Using PBEsol in VASP, the electron affinity is calculated for one candidate after another, in order to find which of 9 films with (11-20) faces reaches 1.8 eV within 0.1 eV. The values of band gap from earlier calculations are collected in the following table.

\begin{tabular}{lrrr}
\hline
candidate & crystal structure & film & band gap (eV) \\
\hline
MgBeO2(11-20) & P3m1 & 10.5 Å & 3.481 \\
RbTiPBr2(11-20) & P-6m2 & 6.3 Å & 1.364 \\
BaSrI2F2(11-20) & R-3m & 4.3 Å & 3.563 \\
ZnCdO2(11-20) & P3m1 & 13.5 Å & 0.508 \\
Al2Ga5In3N10(11-20) & – & 8 Å, Al at the surface & 1.003 \\
KCaCO3F(11-20) & – & 8 Å, O at the surface & 3.999 \\
ZnAlAsSe(11-20) & R3m & 6.0 Å & 0.977 \\
Be3HgSe2S2(11-20) & R3m & 7.3 Å & 1.744 \\
MgCd3Te4(11-20) & R3m & 9.2 Å & 1.662 \\
\hline
\end{tabular}

The choice is guided by earlier results for films with (11-20) faces: where the band gap is larger, the electron affinity mostly takes a smaller value.

For Al2Ga5In3N10(11-20), the first candidate, the calculation gives 4.6 eV. To lower the result, the search moves to a larger band gap: KCaCO3F(11-20), with 3.999 eV, gives 1.8 eV. The search is thus complete: this crystal meets the requirement within the tolerance.